For CoNiSi4 (C2/m), the strain along [001] under uniaxial stress is sought at which the density comes to 5.067 g/cm³, with a tolerance of 0.006 g/cm³. Each run uses PET-MAD-S 1.6 as implemented in UPET. The available runs are restricted to the settings -1.5, 0, +1.5 and +3 %.

At +3 %, the first run yields 4.958 g/cm³. The last value was too low. Because stretching a crystal usually lowers its density, the search continued at +1.5 %, where the value is 4.995 g/cm³. A linear estimate from the last two runs places the target near −1.4 %. The closest setting available, −1.5 %, yields 5.069 g/cm³. This meets the target within the tolerance, and the search is concluded.

All calculations are collected in the following table, in order of execution.

| strain (%) | density (g/cm³) |
|---|---|
| 3 | 4.958 |
| 1.5 | 4.995 |
| −1.5 | 5.069 |